Calculations with revPBE+D3(BJ) in CP2K 2026.2 locate the biaxial strain in the (0001) plane at which the strain normal to the plane of LiHF2 (R-3m) comes to −0.332 %, accepting a deviation of 0.050 %. We compute this quantity only at -2, -1, +1 and +2 %.

We start at −2 % and obtain 0.477 %.
With the current value too high, we turn to +1 %, because a crystal that is stretched in a plane usually gets thinner across it. This run yields −0.231 %.
We continue in the same direction to +2 %, because the last step did not go far enough, and obtain −0.464 %.
Neither +1 % nor +2 % yields a result within the tolerance, although the target of −0.332 % lies between them. We report +1 % as the closest, with −0.231 %, and a straight line through both results meets the target at about +1.4 %.